The task is to find the pressure at which the lattice parameter c of TiTaNbRu3 (Pmm2) reaches 9.67 Å, within 0.02 Å. This is determined by calculations with r2SCAN in the unnamed code. Only the settings 0, 2, 4 and 8 GPa can be run.

A first calculation at 0 GPa yields 9.77 Å.

Given that the present value is too high and that pressure usually shortens the lattice parameters, the appropriate next setting is 2 GPa. It gives 9.74 Å.

A straight line through the last two points meets the target at about 6.7 GPa, so the next run is at 8 GPa, the nearest available setting. It gives 9.62 Å.

A straight line through the last two runs reaches the target at about 5.5 GPa. The nearest available setting is 4 GPa, which gives 9.70 Å.

Settings 4 GPa and 8 GPa are adjacent among those available, and the target of 9.67 Å lies between their results. Neither result is within the tolerance. The closest is that of 4 GPa, at 9.70 Å. Linear interpolation between the two results reaches 9.67 Å at about 5.5 GPa.

The following table lists all runs in chronological order.

```
pressure (GPa)  c (Å)
0                9.77
2                9.74
8                9.62
4                9.70
```